Among 9 crystals that contain gallium, one with a band gap of 3.637 eV is sought. The tolerance is 0.070 eV. Calculations run one by one with SIESTA and LDA. Earlier calculations give the mean nearest-neighbour distance of each candidate. The table lists these values.

<table>
<tr><th>candidate</th><th>structure</th><th>mean nearest-neighbour distance (Å)</th></tr>
<tr><td>GaIn6P7</td><td>R3</td><td>2.4695</td></tr>
<tr><td>Mg2AlGa3O8</td><td>R-3m</td><td>1.9428</td></tr>
<tr><td>GaCuTeSe</td><td>P-3m1</td><td>2.4152</td></tr>
<tr><td>GaS</td><td>R-3m</td><td>2.3298</td></tr>
<tr><td>Al4GaAs5</td><td>Imm2</td><td>2.4439</td></tr>
<tr><td>GaInO3</td><td>R32</td><td>2.0194</td></tr>
<tr><td>AlGaS3</td><td>Cm</td><td>2.2911</td></tr>
<tr><td>LiGa2Pd</td><td>Heusler</td><td>2.6121</td></tr>
<tr><td>AlGaInSb3</td><td>Imm2</td><td>2.6765</td></tr>
</table>

Among crystals that contain gallium, a larger mean nearest-neighbour distance mostly goes with a smaller band gap. This rule comes from earlier results. It is used to pick the next candidate. The calculation for GaIn6P7 comes first. Its band gap is 0.802 eV. A result that is too low calls for a smaller mean nearest-neighbour distance. The candidate Mg2AlGa3O8 has 1.9428 Å. It yields 3.590 eV. This crystal meets the target of 3.637 eV. The search ends here.